## Finding the pressure at which Sb4Te5Se (Cm) reaches a target volume per atom

The task is to find the pressure at which Sb4Te5Se (Cm) has a volume per atom of 29.562 Å³, to within 0.400 Å³. Each run uses PET-OMat-S+D3(BJ) in UPET. Runs can only be done at 0, 2, 4 and 8 GPa. Nothing in between is available.

The first run, at 0 GPa, gives 30.462 Å³.

We know that pressure lowers the volume per atom. With the value so far too high, the next setting to try is 2 GPa. It gives 28.565 Å³. The target lies between the results for 0 GPa and 2 GPa, two neighbouring settings, but neither result is within the tolerance. The closest is 0 GPa, with 30.462 Å³. A straight line between the two results reaches 29.562 Å³ at about 0.9 GPa.